### Finding a target formation energy among crystals of space group I-4m2 that contain ruthenium

The target is a formation energy of -0.27 eV/atom, with a tolerance of 0.02 eV/atom. The candidates are 11 crystals of space group I-4m2 that contain ruthenium. The formation energy comes from PBE calculations in VASP, one crystal at a time. The table lists the mean nearest-neighbour distance of each candidate, taken from earlier calculations.

```json
[
  {"candidate": "GdNiRuSi2", "mean nearest-neighbour distance (Å)": 2.51},
  {"candidate": "BaCuRuAs2", "mean nearest-neighbour distance (Å)": 2.66},
  {"candidate": "LaPdRuSn2", "mean nearest-neighbour distance (Å)": 2.81},
  {"candidate": "ZrNiRuSi2", "mean nearest-neighbour distance (Å)": 2.46},
  {"candidate": "TiNiRuSi2", "mean nearest-neighbour distance (Å)": 2.42},
  {"candidate": "TiPtRuSi2", "mean nearest-neighbour distance (Å)": 2.46},
  {"candidate": "ZrCoRuSi2", "mean nearest-neighbour distance (Å)": 2.45},
  {"candidate": "TiAlAgRu", "mean nearest-neighbour distance (Å)": 2.67},
  {"candidate": "CeFeRuP2", "mean nearest-neighbour distance (Å)": 2.46},
  {"candidate": "ErNiRuSi2", "mean nearest-neighbour distance (Å)": 2.50},
  {"candidate": "TiAgRu2", "mean nearest-neighbour distance (Å)": 2.75}
]
```

Within crystals of space group I-4m2 that contain ruthenium, the formation energy is mostly higher where the mean nearest-neighbour distance is larger. Earlier results show this trend. It guides which candidate comes next.

The first run is for CeFeRuP2. Its formation energy is -0.98 eV/atom. The value falls short. Moving to a larger mean nearest-neighbour distance, the next candidate is TiAgRu2 (2.75 Å). It gives 0.08 eV/atom. The last two points, joined by a straight line, reach the target near a mean nearest-neighbour distance of 2.65 Å. BaCuRuAs2 is the nearest candidate left (2.66 Å). It gives -0.49 eV/atom. By a straight line through the last two results, the target lies at a mean nearest-neighbour distance of about 2.69 Å. Among those not yet calculated, TiAlAgRu is closest, with 2.67 Å. Its result is -0.26 eV/atom. This crystal is the match. The search took four runs.